### What pressure gives CuPt3 (Pmmm) the lattice parameter c we are after

The aim was a lattice parameter c of 5.5473 Å for CuPt3 (Pmmm), within 0.0040 Å, by adjusting the pressure. All runs were PET-MAD-S 1.6 calculations in UPET 0.3.1. The set-up only allows runs at 0, 2.5, 5, 7.5 and 10 GPa, so I can't check any intermediate values.

A first calculation at 2.5 GPa came out at 5.5898 Å.

So far the value had come out too high. As pressure usually shortens the lattice parameters, the sensible next step was 7.5 GPa, and that run gave 5.5486 Å.

That falls within the tolerance, so no further runs were needed.